The search covers 10 crystals of space group P4/mmm, with the goal of a density of 2.82 g/cm³ to within 0.09 g/cm³. Candidates are calculated one by one with SCAN as implemented in GPAW 26.7.0.

For all candidates, the mean atomic mass is available in advance, as shown below.

| candidate | mean atomic mass (u) |
|---|---|
| Sr2SeS | 71.57 |
| CsRbI2 | 118.04 |
| Cs2BrCl | 95.29 |
| Ba2SeS | 96.42 |
| Ca2SeS | 47.80 |
| CaTaNO2 | 53.41 |
| Li4SeS | 23.13 |
| Li4BN2Cl | 12.75 |
| RbN3 | 31.87 |
| Cs2IBr | 118.16 |

Among crystals of space group P4/mmm, a higher mean atomic mass has mostly gone with a higher density in earlier results, and the search makes use of this.

The search begins with Li4SeS, and the calculation gives 2.30 g/cm³.

Since the result is below the target, a crystal with a higher mean atomic mass is chosen next. This is Ca2SeS, whose mean atomic mass is 47.80 u, and its result is 3.23 g/cm³.

A straight line fitted to the previous two results reaches the target at a mean atomic mass of about 36.92 u. Of those not yet calculated, RbN3 (31.87 u) comes nearest and yields 2.78 g/cm³.

With 2.78 g/cm³, RbN3 meets the target of 2.82 g/cm³, after three runs in all.